### Finding the biaxial strain in the (100) plane that gives LaVO4 (I4_1/amd) a chosen band gap

Which biaxial strain in the (100) plane gives LaVO4 (I4_1/amd) a band gap of 2.945 eV? The tolerance is 0.007 eV. Runs with PBEsol in VASP settle this. Only the settings 0, +1, +2 and +3 % are available for runs.

A first calculation at 0 % yields 3.000 eV.

The first setting tried was the outermost one available. The value it produced was too high. Only one direction is left open. The next run uses +2 % and returns 2.902 eV.

Drawing a straight line through the last two results gives about +1.1 %. The closest setting available is +1 %. It yields 2.947 eV.

This lies within the tolerance, and the search ends.